For Mg2SeS (P3m1), the strain along [0001] under uniaxial stress is varied until the band gap lies within 0.01 eV of 2.94 eV. The band gap at each setting is calculated with PBE in FLEUR. Lattice parameters and atomic positions were fixed at the values from a PBEsol relaxation. Runs are available only at -1, 0, +1 and +2 %.

We begin at +2 % and obtain 2.76 eV.

A run at one limit of the range gave a value that is too low. The search can only move inward from there. Next comes +1 %, with a result of 2.83 eV.

A linear estimate from the last two runs puts the target near -0.6 %. The closest setting available is -1 %, and it yields 2.94 eV.

This meets the target of 2.94 eV within the allowed deviation. No further runs are needed.